Which of 14 crystals of space group I-42d has a maximum zone-centre phonon frequency without LO shift of 769.7 cm⁻¹, within 30.0 cm⁻¹? The maximum zone-centre phonon frequency without LO shift is calculated for one candidate at a time with PET-MAD-S 1.6 in UPET 0.3.1.

The candidates and their known mean atomic masses:

```
candidate	mean atomic mass (u)
NaAlTe2	76.3
YCuTe2	101.9
ZnSnAs2	83.5
ZnSnSb2	106.9
SiSnP2	52.2
CuInS2	60.6
InAuTe2	141.7
Ga2GeTe	84.9
ZnSnP2	61.5
ScAgSe2	77.7
AlAgSe2	73.2
InCuTe2	108.4
Hf2SiN4	63.0
AgBO2	37.7
```

Earlier calculations on crystals of space group I-42d show mean atomic masses and maximum zone-centre phonon frequencies without LO shift mostly moving in opposite directions: a higher mean atomic mass tends to come with a lower maximum zone-centre phonon frequency without LO shift. The search relies on this.

The first candidate is AlAgSe2, with a maximum zone-centre phonon frequency without LO shift of 353.6 cm⁻¹. The last result is below the target, so AgBO2 follows, whose mean atomic mass of 37.7 u is lower. It yields 980.5 cm⁻¹. Drawing a straight line through the last two points gives a mean atomic mass of about 49.6 u for the target. SiSnP2, with 52.2 u, is the nearest remaining candidate and gives 483.9 cm⁻¹. No untried candidate has a mean atomic mass between 37.7 u and 52.2 u, which is where the results and the search rule place the wanted crystal. The search therefore stops here. Of all results, the one for AgBO2 came closest, with 980.5 cm⁻¹.